## Screening crystals of two elements by minimum direct gap

This search runs through 11 crystals of two elements, one calculation at a time, until one has a minimum direct gap of 5.90 eV, within 0.10 eV. All calculations use PBEsol in FLEUR MaX-R8.1. The atomic positions and cell shapes come from an earlier relaxation with PBE, a different method from the one used for the values themselves.

We already know the mean atomic mass of all candidates. The table lists it.

```
candidate    structure  mean atomic mass (u)
CuBr       zinc blende                    72
SnO2              Pbcn                    50
BP         zinc blende                    21
Cr2S3              R-3                    40
SiO2            P3_221                    20
GeO2          P4_2/mnm                    35
Si3Ge              R3m                    39
GaN           wurtzite                    42
Nb2O5             Cmmm                    38
TiO2              Pa-3                    27
Na2Te         P6_3/mmc                    58
```

For crystals of two elements, earlier results suggest a useful rule: where the mean atomic mass is higher, the minimum direct gap is mostly smaller. This helps decide which candidate to try.

For BP, tried first, the minimum direct gap is 3.36 eV.

Since the value falls short, the search moves to SiO2, whose mean atomic mass of 20 u is lower. It gives 5.88 eV.

This is close enough to the target of 5.90 eV, so this crystal is the one the search was looking for, found after two runs.